Finding the biaxial strain in the (0001) plane that gives Sc2GaInO6 (P-3m1) a chosen density

For Sc2GaInO6 (P-3m1), the biaxial strain in the (0001) plane is sought at which the density comes to 5.045 g/cm³ (within 0.010 g/cm³). The runs use PBEsol in ABINIT. Only the settings -2, -1, 0, +1 and +2 % are available for runs.

First run: 0 %, giving 5.077 g/cm³. +1 % is chosen next, because the value is too high and stretching a crystal usually lowers its density. It gives 5.010 g/cm³. Result: no setting qualifies. The neighbours 0 % and +1 % bracket 5.045 g/cm³ without reaching the tolerance. 0 % is nearer, with 5.077 g/cm³. On a straight line between them, 5.045 g/cm³ is reached at about +0.5 %.